Our target is an ionisation energy of 5.308 eV, within 0.100 eV, among 12 films with (11-20) faces that contain oxygen. Candidates are calculated one at a time with PBE in Quantum ESPRESSO 7.5. We used structures that had previously been relaxed with PBEsol. Earlier calculations give the band gap for every candidate, as summarised in the following table.

<table>
<tr><th>candidate</th><th>crystal structure</th><th>film</th><th>band gap (eV)</th></tr>
<tr><td>Mg5Zn3Hg2O10(11-20)</td><td>–</td><td>8 Å, Hg at the surface</td><td>1.73</td></tr>
<tr><td>YAlO3(11-20)</td><td>–</td><td>8 Å, O at the surface</td><td>4.03</td></tr>
<tr><td>Y2O3(11-20)</td><td>P-3m1</td><td>5.5 Å</td><td>2.12</td></tr>
<tr><td>Al2O3(11-20)</td><td>R-3</td><td>9.6 Å</td><td>3.73</td></tr>
<tr><td>MgO(11-20)</td><td>P6_3/mmc</td><td>8.7 Å</td><td>3.07</td></tr>
<tr><td>MgZnO2(11-20)</td><td>P3m1</td><td>9.8 Å</td><td>2.14</td></tr>
<tr><td>LaYO3(11-20)</td><td>P3m1</td><td>7.6 Å</td><td>2.81</td></tr>
<tr><td>Mg3Zn5Sn2O10(11-20)</td><td>–</td><td>8 Å, Sn at the surface</td><td>1.90</td></tr>
<tr><td>Y3Al3S2O7(11-20)</td><td>–</td><td>8 Å, S at the surface</td><td>3.15</td></tr>
<tr><td>LiTaO3(11-20)</td><td>R3c</td><td>10.3 Å</td><td>3.57</td></tr>
<tr><td>MgCd2O3(11-20)</td><td>P3m1</td><td>6.9 Å</td><td>1.13</td></tr>
<tr><td>Y3Al3Se2O7(11-20)</td><td>–</td><td>8 Å, Se at the surface</td><td>2.65</td></tr>
</table>

We are guided by earlier results for films with (11-20) faces that contain oxygen, in which a larger band gap mostly came with a higher ionisation energy. For Al2O3(11-20), the first candidate, we obtain 7.295 eV. The result exceeds the target, which points to a smaller band gap. We therefore take MgZnO2(11-20) (2.14 eV) and obtain 5.729 eV. Following a straight line through the previous two results, the target lies at a band gap of about 1.71 eV. We therefore take Mg5Zn3Hg2O10(11-20), whose band gap of 1.73 eV is closest among the rest, and obtain 4.923 eV. The last two results, joined by a straight line, suggest a band gap of about 1.93 eV. Among the remaining crystals, Mg3Zn5Sn2O10(11-20) with 1.90 eV is closest. Its result is 5.265 eV. The result falls within the tolerance, so this is the crystal the search was after.